The question was at which share of Si replaced by Nb the lattice parameter a of Si3N4 (P6_3/m) reached 7.623 Å, within 0.004 Å. I answered it with calculations using PBEsol in the unnamed plane-wave code. Only the settings 0, 4.17, 8.33 and 16.67 % were available for runs, so I could not check anything in between.

My first run was at 8.33 %. It gave 7.651 Å. The value was above the target, but a single run gave no direction, so I tried 4.17 % as well. That gave 7.634 Å.

A straight line through the last two runs reached the target at about 1.5 %. The nearest available setting was 0 %, which gave 7.625 Å. With 7.625 Å at 0 %, the target of 7.623 Å was met, after three runs.